Which of 16 crystals of four elements has a maximum zone-centre phonon frequency without LO shift of 387 cm⁻¹, within 20 cm⁻¹? We calculate the maximum zone-centre phonon frequency without LO shift for one candidate at a time, with r2SCAN in the unnamed code. Earlier calculations give the mean nearest-neighbour distance of each candidate. The table lists them.

| candidate | structure | mean nearest-neighbour distance (Å) |
|---|---|---|
| Ga4B2Sb3As3 | P3m1 | 2.388 |
| Li2CdSiTe4 | I-42m | 2.620 |
| ZrTiCo2P2 | P-4m2 | 2.391 |
| AlIn4Sb3As2 | R3m | 2.679 |
| LaMg2TaO6 | C2/m | 2.008 |
| TaNbV2C4 | P4/mmm | 2.155 |
| LiAl3As2Se2 | P-4m2 | 2.448 |
| KLiTa2O6 | R32 | 2.076 |
| RbGe2AsBr2 | P-6m2 | 2.995 |
| TiNbMoC2 | R3m | 2.131 |
| LaZnSbSe | P4/nmm | 2.851 |
| MgCdSn2P4 | I-4 | 2.531 |
| MgGeAsN | P3m1 | 2.049 |
| InBSbP | R3m | 2.199 |
| AlAgHg2Se4 | I-42m | 2.504 |
| Mg2ZnHgSe4 | P4mm | 2.598 |

For crystals of four elements, earlier results point one way. When the mean nearest-neighbour distance is larger, the maximum zone-centre phonon frequency without LO shift is mostly lower. That helps decide which candidate to try. Ga4B2Sb3As3 comes first. It gives 591 cm⁻¹. Too high. Li2CdSiTe4 has a larger mean nearest-neighbour distance, namely 2.620 Å, so it comes next. It gives 376 cm⁻¹. That is close enough to 387 cm⁻¹. The search among the crystals ends here.